This section identifies which of 12 crystals that contain gallium has a shear modulus of 55.13 GPa, within 3.00 GPa. The shear modulus is calculated for one candidate at a time with SevenNet-0+D3(BJ) in SevenNet 0.13.0. The mean nearest-neighbour distance of every candidate is known from earlier calculations and is given in the following table.

```
candidate,structure,mean nearest-neighbour distance (Å)
ScAlGa2O6,R3,1.927
Y2AlGaO6,R3,1.976
LuGa2InO6,P-3m1,2.001
MgGa4CdO8,F-43m,2.019
Al2Ga2SbAs3,R3m,2.466
Ga4SbAsP2,Pmm2,2.407
Ga2BP3,Pm,2.127
Ga3InS4,P3m1,2.392
Ga3In5Se5S3,Pm,2.502
Ga4GeSb2Te,Fmm2,2.544
Ga4SeS3,Cm,2.358
Al2GaB3N6,Cm,1.661
```

The choice of candidates rests on a trend seen in earlier results for crystals that contain gallium, where a larger mean nearest-neighbour distance mostly comes with a lower shear modulus. Ga2BP3 is taken first and gives 33.36 GPa. As the result falls short of the target, the next candidate has a smaller mean nearest-neighbour distance. This is Y2AlGaO6, at 1.976 Å, which gives 78.61 GPa. Following a straight line through the two most recent results leads to a mean nearest-neighbour distance near 2.054 Å. The next candidate is therefore MgGa4CdO8, at 2.019 Å, giving 55.88 GPa. This crystal is therefore the one sought, and the search ends.